At which pressure does the density of Ga4As3N (Cmmm) come to 6.999 g/cm³, within 0.040 g/cm³? This is determined with PBE in VASP. The accessible settings are limited to 0, 4, 8 and 12 GPa.

Starting at 0 GPa, the result is 6.177 g/cm³. The result is too low. It is known that pressure raises the density, which points to 8 GPa. The run at 8 GPa gives 6.773 g/cm³. From a straight line through the last two results, the target lies at about 11.0 GPa. We run at 12 GPa, the nearest setting available, and obtain 6.991 g/cm³. The target of 6.999 g/cm³ is thus met within tolerance, after three runs.